The aim is to find the biaxial strain in the (100) plane at which W2Se3S (C2/m) has a minimum direct gap of 1.37 eV, within 0.01 eV. The minimum direct gap is calculated with vdW-DF-cx in SIESTA 5.4.2. The structures used here had been relaxed with r2SCAN+D3(BJ) in a previous step. The available settings are limited to 0, +1, +2 and +3 %.

We start at 0 %, which gives 1.51 eV. The value from the first run, at the end of the range, is too high. The search therefore continues on the one remaining side with +1 %, which yields 1.48 eV. The value moved toward the target without reaching it. A run further on, at +2 %, gives 1.37 eV. The result lies within the tolerance, so the search stops here.